This search runs through 13 films that contain bromine one by one. It stops at an electron affinity of 1.15 eV, within 0.20 eV. All calculations use r2SCAN in VASP. Each candidate has a mean nearest-neighbour distance from earlier calculations. These are listed below.

| candidate | crystal structure | film | mean nearest-neighbour distance (Å) |
|---|---|---|---|
| Rb2CuBr2Cl2(001) | Cmce | 7.1 Å | 2.6061 |
| NaBrO3(001) | P2_13 | 10.0 Å | 1.8014 |
| Cs3BrCl2(11-20) | P-3m1 | 9.9 Å | 3.4204 |
| CsCaBr3(10-10) | P6_3/mmc | 13.4 Å | 3.0596 |
| SrBrF(100) | P4/nmm | 4.2 Å | 2.6476 |
| Cs2SnBr6(111) | Fm-3m | 18.7 Å | 2.8977 |
| CsCdBr3(10-10) | P6_3/mmc | 13.2 Å | 2.9755 |
| CsAuBr3(100) | I4/mmm | 3.8 Å | 2.6949 |
| K5Br2Cl3(100) | C2/m | 13.3 Å | 3.0746 |
| BaBr2(001) | Pnma | 19.7 Å | 3.2515 |
| RbKIBr(110) | P4/mmm | 6.9 Å | 3.4458 |
| AgBr(001) | rock salt | 14.2 Å | 2.8565 |
| CdBiS2Br(100) | C2/m | 13.3 Å | 2.5979 |

Earlier results for films that contain bromine show a trend. Those with a larger mean nearest-neighbour distance mostly have a smaller electron affinity. This guides the choice.

The opening candidate, CdBiS2Br(100), yields 4.20 eV. Too high. RbKIBr(110), with a larger mean nearest-neighbour distance of 3.4458 Å, comes next. It yields 1.23 eV. This crystal fits the requirement. No further candidates are needed.